The question addressed was at what biaxial strain in the (001) plane the strain normal to the plane of LiAl (Fd-3m) would be 0.72 %, with a tolerance of 0.20 %. It was answered by a series of PBEsol calculations in VASP 6.6.1. The calculations were restricted to -1.5, -0.75, +0.75 and +1.5 %, and no other settings were available.

At +0.75 %, the initial calculation yielded -0.84 %. The current value was too low, and because a crystal that is stretched in a plane usually gets thinner across it, the search turned to the side this implied. At -1.5 % the result was 1.55 %. A straight line through the last two results reached the target at about -0.72 %. The nearest available setting was -0.75 %, which gave 0.83 %. This value satisfied the tolerance set for the target, and the search finished after three runs in total.

The table below lists each of these runs in the order in which it was performed.

| strain (%) | normal strain (%) |
|---|---|
| 0.75 | -0.84 |
| -1.5 | 1.55 |
| -0.75 | 0.83 |